**Search among crystals of three elements for a target minimum direct gap**

Which of 9 crystals of three elements has a minimum direct gap of 4.249 eV, within 0.100 eV? Candidates are calculated one at a time with BEEF-vdW in VASP. Below, each candidate is listed with its known mean atomic mass.

\begin{tabular}{lr}
\hline
candidate & mean atomic mass (u) \\
\hline
CdGeP2 (I-42d) & 61.75 \\
AgGaS2 (I-42d) & 60.43 \\
Y2Si2S7 (C2/m) & 41.67 \\
ZnCd5S6 (P3m1) & 68.32 \\
Y2Si2Se7 (C2/m) & 71.53 \\
Al3InSb4 (Amm2) & 85.35 \\
Y2Si2O7 (C2/m) & 31.45 \\
Al3InN4 (Amm2) & 31.47 \\
KTaO3 (cubic perovskite) & 53.61 \\
\hline
\end{tabular}

Earlier results for crystals of three elements show that those with a higher mean atomic mass mostly have a smaller minimum direct gap. This guides the choice among the candidates.

Candidate 1 is Al3InSb4. Its minimum direct gap is 0.628 eV. This result is too low, so the next candidate should have a lower mean atomic mass. It is Al3InN4, with a mean atomic mass of 31.47 u, and gives 1.910 eV. The value lies below the target. The next choice is Y2Si2O7, with a lower mean atomic mass of 31.45 u. It gives 5.031 eV. The search ended without a match after three runs. Based on the results so far and the search rule, the sought crystal should have a mean atomic mass between 31.45 u and 31.47 u. None of the untried candidates falls in this range. The closest result was that of Y2Si2O7, with 5.031 eV.